## Tuning the lattice parameter c of Ta5As4 (I4/m) through the share of As replaced by Sb

The lattice parameter c of Ta5As4 (I4/m) should come to 3.401 Å, within 0.006 Å. I searched for the share of As replaced by Sb that does this, using PBEsol in the unnamed code. Keep in mind that the settings are limited to 0, 25, 50, 75 and 100 %.

I began with a run at 100 %. It came out at 3.524 Å. The value from the first run was too high, and that run already used an extreme setting. So the search can only go one way. 50 % comes next and gives 3.429 Å. Drawing a straight line through the last two points gives about 35 %. The closest I could run was 25 %, which gave 3.405 Å. This lies within the tolerance of the target. The search took three runs.

Here are all the runs, in the order I made them.

```
share replaced (%)  c (Å)
100                 3.524
50                  3.429
25                  3.405
```